## The strain along [110] under uniaxial stress needed for a chosen volume per atom in Ge (P4_32_12)

For Ge (P4_32_12), which strain along [110] under uniaxial stress brings the volume per atom to 21.63 Å³, within 0.02 Å³? We calculate it with PBE, using GPAW. Any run has to use one of -1.2, 0, +1.2 and +2.4 %. Settings in between are not available.

Starting from -1.2 %, we obtain 21.50 Å³. The current value is too low, and stretching a crystal usually gives it more volume. So the next run uses +1.2 %. The result is 21.74 Å³. A straight line through the last two runs reaches the target at about +0.1 %. The nearest available setting is 0 %, and it gives 21.62 Å³. That is within the tolerance, so the search stops here.